The goal is to find the thickness of a film with (11-20) faces that gives AlInP2 (R3m) a mean nearest-neighbour distance of 2.412 Å, within 0.002 Å. Calculations with PBE in GPAW 26.7.0 are used for this. The set of possible settings is 4, 6.1, 8.1 and 10.1 Å, and no others can be run.

The first calculation is at 6.1 Å. The result is 2.405 Å.

The result is below the target. With only one run, the direction is not yet known. A second run at 10.1 Å gives 2.411 Å.

The target of 2.412 Å is met within the tolerance. The search took two runs.